## Finding the biaxial strain in the (001) plane at which SiO2 (C222_1) reaches a set volume per atom

Target: a volume per atom of 14.29 Å³ for SiO2 (C222_1), with a tolerance of 0.06 Å³. The setting to vary is the biaxial strain in the (001) plane, and the calculations use r2SCAN in the unnamed plane-wave code. Only the settings -2, -1, 0, +1 and +2 % are available, so the search is limited to these values.

First setting: 0 %. Result: 14.88 Å³. The value so far is too high. Since stretching a crystal usually gives it more volume, we move to -1 %, which gives 14.56 Å³.

The linear estimate from the last two runs puts the target near -1.8 %. We run at -2 %, the closest setting available, and get 14.27 Å³. The value lies within the tolerance of the target, so no further runs are needed.

Below is the full list of runs, kept in the order in which they were done.

| strain (%) | volume per atom (Å³) |
|---|---|
| 0 | 14.88 |
| -1 | 14.56 |
| -2 | 14.27 |